At what biaxial strain in the (0001) plane does the mean nearest-neighbour distance of SiGe (P-3m1) reach 2.4849 Å within 0.0006 Å? Runs with GFN1-xTB in tblite 0.8.0 settle this. Calculations are available only at 0, +1.5, +3 and +4.5 %, so the answer must be chosen from these settings.

Starting at 0 % gives 2.4630 Å. The value so far is too low. Since stretching a crystal usually moves its atoms apart, the next run uses +1.5 %, which gives 2.4794 Å. The last step went the right way but not far enough, so the next run goes further, to +3 %. It gives 2.4849 Å. This agrees with the target of 2.4849 Å within the tolerance, so the search ends after three runs.